Finding the pressure that gives AlInAs2 (R3m) the wanted lattice parameter a

The aim is to find the pressure at which AlInAs2 (R3m) reaches a lattice parameter a of 4.12 Å, to within 0.01 Å. We use PBE+D3(BJ) calculations, run in CP2K. We can only run the calculation at 0, 2, 4 and 8 GPa.

The first run, at 0 GPa, gives 4.17 Å. The value so far is too high. Since pressure usually shortens the lattice parameters, the next setting to try is 4 GPa, which gave 4.09 Å.

Following a straight line through the last two runs, the target falls at about 2.5 GPa. So the next run is at 2 GPa, the nearest available setting, giving 4.12 Å. This meets the target of 4.12 Å within the tolerance, so no further runs are needed.